This search looks for the strain along [010] under uniaxial stress that brings the mean nearest-neighbour distance of Cd2TeSe (Cm) to 2.697 Å (tolerance 0.001 Å). Calculations use r2SCAN in GPAW. The available settings are limited to -3, -1.5, 0, +1.5 and +3 %, and the answer must be sought among these.

Starting point +1.5 %, result 2.708 Å. The value so far is too high. Since stretching a crystal usually moves its atoms apart, the next run uses 0 %, which gives 2.705 Å.

Going by a linear estimate, about -4.0 %. The nearest setting is -3 %, giving 2.697 Å. That matches 2.697 Å within the tolerance. Search finished.